Selecting from crystals of four elements on the basis of maximum zone-centre phonon frequency without LO shift

The aim is to identify, from 8 crystals of four elements, a crystal whose maximum zone-centre phonon frequency without LO shift equals 524 cm⁻¹ with a tolerance of 20 cm⁻¹. Candidates are calculated one after another with LDA in SIESTA 5.4.2. Each candidate is listed below together with its mean atomic mass, which is known beforehand.

```
candidate,mean atomic mass (u)
Ba2TiPbO6 (P4/mmm),62.6
InBPN (P3m1),42.7
MgPbTeSe (R3m),109.5
Cs2Pb2Br3Cl3 (Cm),102.6
In5Sb2As2P (R3m),99.8
MgZn2SeS2 (I-4m2),49.7
BiSbS2I2 (Pmn2_1),108.1
ZnHgTeSe (Pmm2),118.1
```

Among crystals of four elements, previous calculations show that a higher mean atomic mass generally accompanies a lower maximum zone-centre phonon frequency without LO shift. The selection is informed by this correlation.

We begin with MgPbTeSe, for which the maximum zone-centre phonon frequency without LO shift is 212 cm⁻¹.

Since the result lies below the target, the next candidate should have a lower mean atomic mass. The choice is Ba2TiPbO6 (62.6 u), giving 750 cm⁻¹.

Since the result lies above the target, the next candidate should have a higher mean atomic mass. The choice is In5Sb2As2P (99.8 u), giving 303 cm⁻¹.

On the basis of the results obtained and the rule guiding the search, the sought crystal is expected to have a mean atomic mass between 62.6 u and 99.8 u. None of the remaining untested candidates falls within this interval, and the search therefore ends without a match after three runs. The closest result was obtained for In5Sb2As2P, at 303 cm⁻¹.